We seek the biaxial strain in the (010) plane at which ZrCu (Cm) has a volume per atom of 16.583 Å³, within 0.030 Å³. The answer comes from PET-OMAD-S calculations in UPET. We can compute results at -2, -1, 0, +1 and +2 %, and at no other setting.

We start at +2 %. The result is 17.159 Å³.

The current result is too high. Because stretching a crystal usually gives it more volume, the search turned to +1 %, which gave 17.012 Å³.

The last two runs define a straight line. It meets the target near −1.9 %. The nearest setting we can use is −2 %, which gives 16.586 Å³.

The result lies within the tolerance. No further runs are needed.